# Finding the biaxial strain in the (010) plane that gives SnSiO4 (Cmmm) a chosen mean nearest-neighbour distance

Which biaxial strain in the (010) plane gives SnSiO4 (Cmmm) a mean nearest-neighbour distance of 1.8473 Å, within 0.0010 Å? To find out, we calculate the mean nearest-neighbour distance with PBEsol in VASP 6.6.1 at several settings. We can carry out runs at 0, +0.5, +1 and +1.5 % and at no other settings.

Starting at +1 %, we find 1.8557 Å. So far the value is too high. Physics gives a clear hint here: stretching a crystal usually moves its atoms apart. Following that hint, we move to +0.5 % and obtain 1.8478 Å. That is close enough to the target of 1.8473 Å, so we stop.